Runs with PET-OMAD-S+D3(BJ) in UPET 0.3.1 are to find the biaxial strain in the (001) plane at which the mean nearest-neighbour distance of Sc2Al3Ga2N7 (Cm) is 1.9899 Å, within 0.0020 Å. Runs are possible only at -3.6, -2.4, -1.2 and 0 %.

First run at 0 %: 2.0186 Å.

The value is too high. Since stretching a crystal usually moves its atoms apart, the next setting is -2.4 %, which gives 1.9907 Å. This is within tolerance, and the search ends after two runs.